We look for the pressure that brings the volume per atom of In4BiSb3 (I4mm) to 28.6 Å³, to within 0.1 Å³, calculating with r2SCAN-L in VASP 6.6.1. Only the settings 0, 0.5, 1, 1.5 and 2 GPa were available for the calculations.

We start at 1.5 GPa, which gives 28.9 Å³. The value so far is too high. Since pressure lowers the volume per atom, the next setting should lie on the side that corrects this, so we try 2 GPa, which gives 28.5 Å³. Since the result now agrees with the target within the tolerance, no further runs are needed.